Screening of crystals of space group Pmmm that contain molybdenum for a target density

Calculations with r2SCAN in VASP 6.6.1 were run one candidate at a time to find which of 16 crystals of space group Pmmm that contain molybdenum gives a density of 16.37 g/cm³ within 0.30 g/cm³. The table below gives the known mean atomic mass for every candidate.

```
candidate   mean atomic mass (u)
TaWMo2Si8                     65
ZrMoSiGe                      72
Ta3Mo5                       128
TaW2Mo                       161
HfTi2MoO8                     42
Ti3MoSi4                      44
W3MoO12                       52
VNi4Mo                        64
HfTi2MoSi4                    60
Ti2VMoSi4                     44
Hf2TiMoSi4                    77
MoTe3O12                      42
NbWMo6                       107
Nb3Ru4Mo                      97
W2MoTeO12                     49
Re3MoO12                      53
```

For crystals of space group Pmmm that contain molybdenum, earlier results indicated that the density was mostly higher where the mean atomic mass was higher. The search made use of this.

MoTe3O12 was calculated first. Its density came out at 5.23 g/cm³. Too low. The next candidate, TaW2Mo, had a higher mean atomic mass (161 u) and gave 16.40 g/cm³. The result met the target of 16.37 g/cm³ within the tolerance, so this was the crystal being sought.